Searching among films that contain zirconium for a prescribed work function

Which of 9 films that contain zirconium has a work function of 3.661 eV, within 0.070 eV? Calculations with PBE in VASP 6.6.1 answer this, one candidate at a time. Previous calculations have already established the mean nearest-neighbour distance of the candidates, and these values are listed here.

| candidate | crystal structure | film | mean nearest-neighbour distance (Å) |
|---|---|---|---|
| ZrC(001) | rock salt | 11.8 Å | 2.3074 |
| ZrTiSi2Ge2(100) | C2 | 6.6 Å | 2.5957 |
| ZrNbC2(001) | – | 9 Å, Zr at the surface | 2.2335 |
| ZrPtSi2(010) | Pmn2_1 | 11.6 Å | 2.5216 |
| ZrTiNi2Si4(100) | – | 8 Å, Zr at the surface | 2.4123 |
| Zr2TiN3(110) | I4/mmm | 9.0 Å | 2.1404 |
| ZrTi2N3(001) | Immm | 4.6 Å | 2.1304 |
| ZrTiC2(11-20) | R-3m | 4.8 Å | 2.1731 |
| Zr2HfN3(010) | Pmmn | 6.9 Å | 2.2146 |

In earlier results for films that contain zirconium, the mean nearest-neighbour distance and the work function have mostly risen together, so that a larger mean nearest-neighbour distance points to a larger work function. This serves as a guide for the search.

Taking Zr2TiN3(110) as the first candidate, we obtain a work function of 2.287 eV. To raise the result, a crystal with a larger mean nearest-neighbour distance is chosen, namely ZrPtSi2(010) at 2.5216 Å, and it yields 3.621 eV. This is the crystal that was sought, and the search ends here.